**Locating a crystal with a set electron affinity among films with (11-20) faces**

Which of 11 films with (11-20) faces has an electron affinity of 2.9 eV, within 0.1 eV? Candidates are run in turn with PBE in VASP 6.6.1. Structures used here come from an earlier relaxation with PBEsol. For each candidate, the band gap from earlier calculations is as follows.

| candidate | crystal structure | film | band gap (eV) |
|---|---|---|---|
| B2PN(11-20) | P3m1 | 8.6 Å | 0.78 |
| AlGaInAs3(11-20) | P3m1 | 8.2 Å | 1.09 |
| Pb2SeS(11-20) | R-3m | 8.5 Å | 1.18 |
| Cd2HgTe2Se(11-20) | P3m1 | 9.0 Å | 1.08 |
| Sr2PH(11-20) | P3m1 | 8.8 Å | 1.36 |
| Si3Ge2Sn(11-20) | P3m1 | 4.0 Å, H-capped | 2.07 |
| GaInSb2(11-20) | R3m | 11.2 Å | 0.52 |
| LaYO3(11-20) | P3m1 | 3.8 Å | 2.87 |
| Cs2BrCl(11-20) | R-3m | 7.5 Å | 3.73 |
| InN(11-20) | wurtzite | 8.8 Å | 0.42 |
| CdPbTeSe(11-20) | R3m | 8.5 Å | 0.90 |

Guiding rule, from earlier results for films with (11-20) faces: the band gap and the electron affinity mostly move in opposite directions, so a larger band gap points to a smaller electron affinity.

First candidate: Cd2HgTe2Se(11-20). Calculated electron affinity: 4.1 eV.

The value exceeds the target. Next is LaYO3(11-20), which has a larger band gap (2.87 eV). Result: 1.5 eV.

A straight line through the last two results puts the target at a band gap of about 1.91 eV. Of the remaining candidates, Si3Ge2Sn(11-20) (2.07 eV) is nearest. It gives 2.9 eV.

The search ends here with this crystal. Total: three runs.